Matching a desired band gap within a set of crystals of space group Cm

Here we search 12 crystals of space group Cm for one with a band gap of 1.17 eV, accepting a deviation of 0.05 eV. The calculations, made one candidate at a time, use HSE06@PBE in GPAW 26.7.0. Before these calculations were made, the structures were relaxed with rev-vdW-DF2.

The following table lists the known mean atomic mass of each crystal.

```
candidate,mean atomic mass (u)
BiSbTeSeS,114
Pb4TeSe2S,143
BaSn3O4,70
Ge2Sb4Te5Se3,108
CdSnO2,66
GeSnSe2,87
CaSn3O4,58
MgSn3O4,56
Zn7GeO8,41
SrSn3O4,63
Ge3Pb5O8,86
WMoTe4,132
```

It helps to know a trend seen in earlier results for crystals of space group Cm: a higher mean atomic mass usually comes with a smaller band gap. We rely on this trend when picking candidates.

A first calculation is made for GeSnSe2. The result is 0.98 eV.

The result lies below the target. We therefore turn to CdSnO2, which has a lower mean atomic mass of 66 u, and obtain 1.20 eV.

Its value matches the target of 1.17 eV within the tolerance, so this crystal is the one we sought.